## Search for the biaxial strain in the (001) plane that gives AlIn2Sb3 (I-4m2) a target band gap

The search concerns AlIn2Sb3 (I-4m2): which biaxial strain in the (001) plane gives a band gap of 0.776 eV, within 0.003 eV? It is carried out with HSE06@PBE in GPAW 26.7.0. Relaxation of the structures was done earlier, with r2SCAN, a different method. No settings other than -0.5, 0, +0.5 and +1 % are available for runs.

First, 0 % is tried, giving 0.766 eV. This is too low. With one run, the direction is not yet known, so a second run is made at +1 %, giving 0.682 eV. Wrong direction. The next run is made at −0.5 %, on the opposite side, and gives 0.783 eV. A target of 0.776 eV falls between the results of the adjacent settings −0.5 % and 0 %. Both miss the tolerance. The best available is −0.5 %, at 0.783 eV. The target is reached at about −0.29 % on a straight line between the two results.